Locating the share of Si replaced by Ge at which ZrTi3Si8 (Amm2) reaches a target distance to the site's neighbours

ZrTi3Si8 (Amm2): the share of Si replaced by Ge is sought at which the distance to the site's neighbours equals 2.538 Å within 0.001 Å. Runs use PET-MAD-S 1.6 in UPET. The available settings are limited to 0, 4.17, 6.25 and 12.5 %.

First run, at 12.5 %: 2.547 Å. Run one sat at the edge of the available settings and came out too high. With one side left to search, 6.25 % is next. Result: 2.542 Å. The last two runs, joined by a straight line, put the target near 1.3 %. The run at 0 %, the closest setting available, gives 2.500 Å. Target between 0 % and 6.25 %. Intermediate run at 4.17 %: 2.539 Å. The target is 2.538 Å, and this result is within tolerance. The search ends after four runs. Exactly 2.538 Å corresponds, by interpolation, to about 4.06 %.